Calculations with PBE in Quantum ESPRESSO 7.5, one candidate at a time, should find which of 10 crystals that contain tantalum has a volume per atom of 14.51 Å³ within 0.20 Å³.

The table below lists the mean atomic mass of each candidate, which is already known:

\begin{tabular}{lrr}
\hline
candidate & structure & mean atomic mass (u) \\
\hline
BaTaO3 & cubic perovskite & 73.3 \\
TaPbS2 & P6\_3/mmc & 113.1 \\
Sr2TaAlO6 & Fm-3m & 47.9 \\
TaW & Imma & 182.4 \\
TaAgO3 & cubic perovskite & 67.4 \\
TaAl2Pt & I4/mmm & 107.5 \\
TaAlC2 & P4/mmm & 58.0 \\
TaBiO4 & Cmmm & 75.7 \\
TaV & Cmmm & 115.9 \\
Ta5NbW6 & Cm & 175.1 \\
\hline
\end{tabular}

Among crystals that contain tantalum, a higher mean atomic mass mostly goes with a larger volume per atom, as earlier results show. The search uses this to choose its candidates. The first candidate, Sr2TaAlO6, gives 12.13 Å³. Since the value is too low, we choose TaBiO4, with a higher mean atomic mass of 75.7 u. The calculation gives 14.52 Å³. So the search ends here, with the crystal it looks for.